We look for a crystal among 14 crystals of four elements whose Debye temperature is 345 K, to within 10 K. Candidates are calculated one by one with SevenNet-0 in SevenNet.

Earlier calculations provide the mean nearest-neighbour distance for all candidates. They are collected here.

| candidate | mean nearest-neighbour distance (Å) |
|---|---|
| Na2CuW2O8 (P-1) | 1.94 |
| KHf2BiO6 (Amm2) | 2.15 |
| BaZr2SnO6 (Pmm2) | 2.17 |
| Cu3Ag6Pd3Sn4 (Cm) | 2.81 |
| ZnCd4HgS6 (Cm) | 2.50 |
| VFeCoNi (Pmmm) | 2.45 |
| TaNbB2O8 (Pmma) | 1.58 |
| Zn2Al3InO8 (Cm) | 1.93 |
| Al2In3BP6 (Cm) | 2.30 |
| Al2In3AsP4 (Cm) | 2.46 |
| CoNi2RuSi8 (Cm) | 2.32 |
| HfTi2MoN4 (P4mm) | 2.11 |
| ZrHfGe2O8 (C222) | 1.95 |
| In6Sb2AsP3 (Cm) | 2.63 |

Earlier results for crystals of four elements show that those with a larger mean nearest-neighbour distance mostly have a lower Debye temperature. This guides the choice of the next candidate. Starting with ZrHfGe2O8, we obtain 423 K. The value is too high, which points to a larger mean nearest-neighbour distance. The next choice, HfTi2MoN4 at 2.11 Å, yields 482 K. Contrary to the rule of thumb, HfTi2MoN4 takes us further from the target. The mean nearest-neighbour distance clearly does not decide everything, and we carry on. Since the result exceeds the target, the next choice is VFeCoNi, whose mean nearest-neighbour distance of 2.45 Å is larger. It yields 344 K. So this is the crystal that was looked for, and no further candidates need to be checked.